We wanted to find the strain along [0001] under uniaxial stress at which the minimum direct gap of LaAgO2 (R-3m) came to 3.06 eV, within 0.01 eV, and answered this with LDA calculations in GPAW 26.7.0. We took the crystal structures as previously relaxed with PBEsol. The available settings were -2, -1, 0, +1 and +2 %, and no calculations were made between or beyond them.

The first run, at 0 %, gave 2.93 eV.

The value was too low. Since one run could not tell us the direction, we tried −1 % next and obtained 2.86 eV.

The linear estimate from the last two runs was about +1.9 %. The closest setting available was +2 %, and it gave 3.06 eV.

At +2 %, the value of 3.06 eV met the target, and three runs had been needed in all.